Finding the right thickness of a film with (11-20) faces for a chosen band gap in MgZnTe2 (P3m1)

At which thickness of a film with (11-20) faces does the band gap of MgZnTe2 (P3m1) reach 2.190 eV, give or take 0.020 eV? Calculations with PBE in Quantum ESPRESSO can answer that. Runs are possible at 6.7, 8.9, 11.2 and 13.4 Å, and at no other settings.

We start at 11.2 Å and get 2.009 eV. That is too low, and a single run does not show which way to go, so the next run is at 13.4 Å. It gives 1.896 eV. That was the wrong direction, so the next run goes the other way, to 8.9 Å, and gives 2.176 eV. This is close enough to the target of 2.190 eV, and the search stops.